In this part we want to find the biaxial strain in its plane at which the minimum direct gap of In6Se5S (single layer) reaches 2.073 eV, within 0.040 eV. To answer this we ran calculations with HSE06@PBE in GPAW. For the crystal structures we relied on a previous relaxation done with PBEsol. Our choice was restricted to the settings we could actually run, which were -2.4, -1.2, 0, +1.2 and +2.4 %.

The first run, at -2.4 %, gives 2.895 eV.

The value from the first run, at the extreme setting, was too high. With only one direction left to go, we moved on to -1.2 %. This run gave 2.770 eV.

The direction was right but the step too short. At 0 %, further along, the result is 2.531 eV.

Drawing a straight line through the last two results puts the target near +2.3 %, so we ran the closest available setting, +2.4 %, and got 2.056 eV.

This is close enough to 2.073 eV, and we are done after four runs.

The table that follows gives each of these runs in the order they were performed.

```
strain (%)	minimum direct gap (eV)
-2.4	2.895
-1.2	2.770
0	2.531
2.4	2.056
```